We look for a minimum direct gap of 0.89 eV, within 0.09 eV, among 11 crystals that contain oxygen, calculating one candidate at a time with PBEsol in GPAW 26.7.0. Each candidate's formation energy is known from earlier calculations and is shown below.

```json
[
  {"candidate": "ZnAlNO", "structure": "Pmc2_1", "formation energy (eV/atom)": -1.5124},
  {"candidate": "Ba3Hf2TiO9", "structure": "P-3m1", "formation energy (eV/atom)": -3.3298},
  {"candidate": "SiGeSn4O8", "structure": "P3m1", "formation energy (eV/atom)": -1.4257},
  {"candidate": "NbAlPb2O6", "structure": "Amm2", "formation energy (eV/atom)": -2.1991},
  {"candidate": "YOF", "structure": "R-3m", "formation energy (eV/atom)": -3.9607},
  {"candidate": "LuScAl2O6", "structure": "P-6m2", "formation energy (eV/atom)": -2.8290},
  {"candidate": "Mg5ZnO6", "structure": "P-3m1", "formation energy (eV/atom)": -2.5340},
  {"candidate": "SiGeSnO6", "structure": "P2", "formation energy (eV/atom)": -1.8615},
  {"candidate": "Mg2CdO3", "structure": "Immm", "formation energy (eV/atom)": -2.1314},
  {"candidate": "AuReO4", "structure": "I4_1/a", "formation energy (eV/atom)": -0.9846},
  {"candidate": "CaAlPO", "structure": "P6_3mc", "formation energy (eV/atom)": -1.9344}
]
```

In earlier results for crystals that contain oxygen, the minimum direct gap mostly falls as the formation energy rises, so a higher formation energy points to a smaller minimum direct gap. This guides our choice.

The calculation for ZnAlNO, the first candidate, gives 2.32 eV. The result is above the target, so we move to a higher formation energy. The crystal AuReO4, at -0.9846 eV/atom, gives 0.86 eV. That matches 0.89 eV closely enough, and we have found our crystal.